The search here runs through 14 crystals of space group R3m, looking for an elastic constant C33 of 121 GPa within 10 GPa. Each candidate is calculated in turn with PET-OMAD-S, using UPET 0.3.1.

For every candidate, the volume per atom is known from previous calculations:

| candidate | volume per atom (Å³) |
|---|---|
| In3Au2Sb | 23.939 |
| In8As4P3N | 25.352 |
| Ga7As5P2 | 21.931 |
| TaNbSiC | 13.819 |
| Si4Ge4SnC | 20.092 |
| Ga5As2PN2 | 17.317 |
| Ga7Sb6As | 27.673 |
| CdSnAsP | 26.756 |
| Lu2Pt2BiSb | 23.170 |
| Y2Sc2GaN5 | 12.016 |
| GeSn4C5 | 15.545 |
| In2SbP | 29.761 |
| TiWCN | 9.874 |
| AlTlAsP | 24.859 |

Earlier results for crystals of space group R3m show that those with a larger volume per atom mostly have a lower elastic constant C33, which helps guide the choice.

A calculation for Si4Ge4SnC opens the search and yields 166 GPa. Since the value is above the target, Ga7As5P2 follows, its volume per atom of 21.931 Å³ being larger. It returns 136 GPa. The last two points suggest, along a straight line, a volume per atom near 22.851 Å³. Among those left, Lu2Pt2BiSb is closest at 23.170 Å³, and its result is 165 GPa. Here Lu2Pt2BiSb goes the wrong way, which shows that volume per atom is not the whole story. The search continues. Since the value is above the target, In8As4P3N follows, its volume per atom of 25.352 Å³ being larger. It returns 113 GPa. That matches the target of 121 GPa, so this crystal is the one sought.